From 10 crystals of three elements, a crystal with a mean nearest-neighbour distance of 2.31 Å, within 0.02 Å, was sought. Each candidate was calculated individually with PET-OMat-S in UPET. For all candidates, the mean atomic mass had been determined previously. The values are listed below.

| candidate | structure | mean atomic mass (u) |
|---|---|---|
| MgSnO2 | R3m | 43.75 |
| Fe9PdPt2 | P4/mmm | 83.27 |
| Ta2Nb3P5 | P-6m2 | 79.55 |
| Al4InSb5 | R3m | 83.15 |
| WMo3N2 | C2/m | 83.28 |
| NaHgBr2 | R-3m | 95.85 |
| K2WCl6 | Fm-3m | 52.75 |
| Mg2SbCl | P3m1 | 51.45 |
| Al2BAs3 | I-4m2 | 48.26 |
| NaTaO3 | R3c | 50.39 |

The choice was guided by earlier results for crystals of three elements, in which a higher mean atomic mass mostly went with a larger mean nearest-neighbour distance.

Starting with Al4InSb5, we obtained 2.71 Å. The next candidate, K2WCl6, was chosen for its lower mean atomic mass of 52.75 u, because the previous value was too high. It gave 2.65 Å. As the last result was too high, the search moved to a lower mean atomic mass and took MgSnO2 (43.75 u), giving 2.10 Å. The straight line through the previous two results reached the target at a mean atomic mass of about 47.19 u. Among those left, Al2BAs3 was nearest, at 48.26 u, and its result was 2.32 Å. This crystal was therefore the one sought, and the search ended.